I wanted one of 8 crystals of four elements with a maximum atomic spin moment of 3.53 μB, within 0.09 μB. The candidates were calculated one by one with rMS-RPBEl in VASP 6.6.1. The crystal structures were relaxed beforehand with a different method, PBEsol.

These are the density of states near the Fermi level values from earlier calculations, one per candidate:

| candidate | structure | DOS within 0.2 eV of the Fermi level (states/eV per atom) |
|---|---|---|
| MnAlNiRh | Pmmm | 0.33 |
| SrMnNiAs2 | I-4m2 | 0.47 |
| FeCoNiPt | Pmmm | 0.43 |
| SrVNiAs2 | I-4m2 | 0.42 |
| FeCoPdPt | Pmmm | 0.43 |
| AlCoCuRu | P4mm | 0.90 |
| MnAlNiAu | Pmmm | 0.60 |
| MnAlNiIr | Pmmm | 0.36 |

For crystals of four elements, earlier results suggest that those with a higher density of states near the Fermi level mostly have a smaller maximum atomic spin moment. That helps narrow down which candidate to try. Starting with FeCoPdPt, the calculated maximum atomic spin moment is 3.19 μB. Too low means going to a lower density of states near the Fermi level. For MnAlNiIr (density of states near the Fermi level 0.36 states/eV per atom) the result is 3.59 μB. This one meets the target of 3.53 μB, so the search ends here after two runs.